## Adjustment of biaxial strain in its plane to set the mean nearest-neighbour distance of VRhGeSnTe6 (single layer)

The biaxial strain in its plane at which VRhGeSnTe6 (single layer) has a mean nearest-neighbour distance of 2.7033 Å (tolerance 0.0020 Å) is determined from a series of PBE calculations with GPAW 26.7.0. Calculations are available only at 0, +1.2, +2.4 and +4.8 %.

Run 1: 0 %, result 2.6691 Å. It is known that stretching a crystal usually moves its atoms apart. As the value so far is too low, the search continued with +1.2 %. The result was 2.6766 Å. A straight line through the last two runs reaches the target at about +5.5 %. The nearest available setting is +4.8 %, which gives 2.7027 Å. This meets the target within the tolerance. No further runs were made.

Below, each run described above appears in the order it was made.

```
strain (%),mean nearest-neighbour distance (Å)
0,2.6691
1.2,2.6766
4.8,2.7027
```